Tuning the density of Ti (fcc) through the biaxial strain in the (110) plane

Which biaxial strain in the (110) plane gives Ti (fcc) a density of 4.45 g/cm³? A result within 0.01 g/cm³ counts as a hit. Runs are made with PBE in VASP. The calculations can be done only at -3, -1.5, 0, +1.5 and +3 %.

The first setting tried is 0 %. It yields 4.60 g/cm³. So far the result is too high. Since stretching a crystal usually lowers its density, we move to +3 %. The result is 4.45 g/cm³. This value is close enough to the target. No further runs are needed.